Here are 11 crystals that contain tantalum. We want one whose formation energy comes to −2.0196 eV/atom, within 0.0700 eV/atom. Candidates are calculated one after another with PBE in VASP.

Earlier calculations already give the volume per atom of each candidate. The table below lists them.

| candidate | volume per atom (Å³) |
|---|---|
| ZrTa2C3 (Immm) | 11.7 |
| TiTaAl2 (Pmmm) | 16.5 |
| TaCr7Co4As12 (Pm) | 15.0 |
| Na2TaZnO4 (P-6m2) | 14.4 |
| TaVSe8 (P422) | 22.5 |
| TaCd2BiO6 (R-3) | 14.2 |
| Ta4As3P (C2) | 17.2 |
| NaTaS3 (R3c) | 21.6 |
| Na2TaSbO6 (P2_1/c) | 12.0 |
| TiTaMo10 (I4/mmm) | 16.0 |
| TaW3O8 (Cmmm) | 11.5 |

Among crystals that contain tantalum, a larger volume per atom usually goes with a higher formation energy. The search uses this as a guide.

1. Starting with TaVSe8, we get −0.4417 eV/atom.
2. This is above the target. A candidate with a smaller volume per atom should help, and Na2TaZnO4 has one, at 14.4 Å³. Its result is −1.8228 eV/atom.
3. Following a straight line through the last two points leads to a volume per atom of about 13.2 Å³. Among the remaining crystals, TaCd2BiO6 is closest, at 14.2 Å³. It yields −1.7148 eV/atom.
4. Against expectation, the result for TaCd2BiO6 drifts away from the target. So the volume per atom is only part of the picture. The search carries on. Since the result is too high, we chose ZrTa2C3, whose volume per atom is smaller at 11.7 Å³, and obtained −0.7646 eV/atom.
5. With ZrTa2C3, the value went the wrong way. The volume per atom clearly does not tell the whole story. We continue. Because the result is too high, we move to a smaller volume per atom and choose TaW3O8 (11.5 Å³). Its result is −2.0342 eV/atom.

This crystal is the one the search was looking for.